**Finding the number of layers that gives WSeS (P-3m1) a set minimum direct gap**

Task: find the number of layers at which the minimum direct gap of WSeS (P-3m1) reaches 1.724 eV within 0.005 eV, using LDA calculations in GPAW. The geometries come from an earlier relaxation with PBE+D3(BJ). Runs can be made at 1, 2, 3 and 4 layers only.

The run at 3 layers comes out at 1.734 eV. Too high, so a probe at 2 layers follows and gives 1.760 eV.

Reversing direction, the run at 4 layers gives 1.722 eV. This matches 1.724 eV within the tolerance. The search ends after three runs.